The band gap of BiSbSe3 (single layer) is to be brought to 0.55 eV, within 0.01 eV, by choosing the biaxial strain in its plane. The calculations use VASP 6.6.1 with PBE. Calculations can be done at -1.2, 0, +1.2 and +2.4 % and at no other setting.

At 0 %, the first run gives 0.64 eV. The value is too high. Since a single run does not show the direction, a second one follows at +1.2 % and gives 0.55 eV. This is within the tolerance, and the search ends.